This entry seeks a crystal with a maximum zone-centre phonon frequency without LO shift of 843.12 cm⁻¹, within 20.00 cm⁻¹, among 11 crystals that contain tantalum. Each candidate is calculated in turn with r2SCAN, using the unnamed plane-wave code.

The following table gives, for each candidate, the mean nearest-neighbour distance as found in earlier calculations.

| candidate | mean nearest-neighbour distance (Å) |
|---|---|
| LuYTa2O8 (C2) | 1.9565 |
| TaC (P6_3/mmc) | 2.1315 |
| RbTaO3 (cubic perovskite) | 2.1833 |
| TaNbO5 (Pm) | 1.9229 |
| TaNbRuW (F-43m) | 2.7561 |
| TaO (rock salt) | 2.2315 |
| TaNbBi2O8 (P2) | 2.0017 |
| ZrTaC2 (R-3m) | 2.2672 |
| Ta2IrW (P4/mmm) | 2.7730 |
| Ta3NbC4 (I4/mmm) | 2.2267 |
| TaNbN (P3m1) | 2.1693 |

The choice is guided by earlier results for crystals that contain tantalum, in which a larger mean nearest-neighbour distance is mostly accompanied by a lower maximum zone-centre phonon frequency without LO shift.

1. The first candidate is TaNbN, with a maximum zone-centre phonon frequency without LO shift of 543.02 cm⁻¹.
2. With the result below the target, LuYTa2O8 follows, having a mean nearest-neighbour distance of 1.9565 Å, which is smaller. Its result is 822.19 cm⁻¹.
3. The straight line through the two most recent results meets the target at a mean nearest-neighbour distance of about 1.9405 Å. Nearest of the rest is TaNbO5, at 1.9229 Å, with a result of 838.61 cm⁻¹.

That result is within the tolerance, and this crystal is therefore the one sought.